Finding the pressure that gives ZrSe2 (CdI2 type) a chosen lattice parameter c

The task is to find the pressure at which the lattice parameter c of ZrSe2 (CdI2 type) reaches 6.190 Å, within 0.010 Å. Calculations with r2SCAN+rVV10 in VASP 6.6.1 answer it. The search is limited to 0, 0.5, 1 and 2 GPa. Runs cannot be made at any other setting.

The search starts at 0.5 GPa. The result is 6.125 Å.
So far the result is too low. Since pressure usually shortens the lattice parameters, the search moves to 0 GPa. That run gives 6.190 Å.
The result meets the target of 6.190 Å within the tolerance. The search stops after two runs.